The biaxial strain in the (110) plane giving a band gap of 3.75 eV ± 0.02 eV for BaTiO3 (cubic perovskite) is sought. Runs are made with GLLB-SC in GPAW. Geometries: relaxed earlier with PBEsol. Only the settings -4.5, -3, -1.5 and 0 % are available for calculation.

Starting at 0 %, a value of 3.81 eV is found. The first run was made at an end of the available range and gave a value that was too high, so only settings on one side remain. -3 % was run next and gave 3.56 eV. The target lies between the results at -3 % and 0 %, so -1.5 % is taken next. It gives 3.71 eV. No setting meets the tolerance. The target of 3.75 eV lies between the results for -1.5 % and 0 %, which are neighbouring settings, but neither result is close enough. The closest is -1.5 %, with 3.71 eV. A straight line between the two results reaches the target at about -0.9 %.